# Setting the lattice parameter b of TaSbO5 (Cmcm) by adjusting the pressure

Problem: find the pressure for which the lattice parameter b of TaSbO5 (Cmcm) is 8.95 Å, within 0.02 Å. Method: calculations with PET-MAD-S 1.6, carried out in UPET. Only the settings 0, 1.5, 3, 4.5 and 6 GPa are available for the runs, so the answer has to be one of these.

We start at 0 GPa. The result is 9.14 Å. It is known that pressure usually shortens the lattice parameters. Since the value so far is too high, this points the search toward 3 GPa, and that setting gives 8.96 Å. Since this value lies within the tolerance, no further run is needed.